For AlN (wurtzite), which biaxial strain in the (0001) plane gives a mean nearest-neighbour distance of 1.904 Å, to within 0.001 Å? Calculations with PBEsol, run in Quantum ESPRESSO 7.5, will tell us. The set of available settings is limited to -1, 0, +1 and +2 %.

The first run, at 0 %, gives 1.893 Å. At this stage the value is too low. We know that stretching a crystal usually moves its atoms apart, so we move to +2 % and obtain 1.910 Å. A straight line through the last two runs reaches the target at about +1.3 %. The nearest available setting is +1 %, which gives 1.904 Å. This is within the tolerance, so the search stops here.

Below is a summary of all the runs, kept in the order in which they were made.

```
strain (%),mean nearest-neighbour distance (Å)
0,1.893
2,1.910
1,1.904
```